We ask at which biaxial strain in the (0001) plane the strain normal to the plane of Al4As3P (R3m) reaches 1.10 %, within 0.20 %, and answer this with PET-MAD-S 1.6 calculations in UPET 0.3.1. Runs are available at -3, -1.5, +1.5 and +3 % and at no other settings.

Our first calculation was done at +1.5 %. It yields -0.72 %. The value so far is too low. Since a crystal that is stretched in a plane usually gets thinner across it, the next run moved to -3 %, which gave 1.47 %. The results at -3 % and +1.5 % lie on either side of the target, so -1.5 %, which lies between them, is the next setting to try. It gives 0.72 %. The target of 1.10 % is bracketed by the results for -3 % and -1.5 %, adjacent settings, but both miss the tolerance. The best available choice is -3 %, giving 1.47 %. Drawing a straight line between the two results, the target would be reached at about -2.3 %.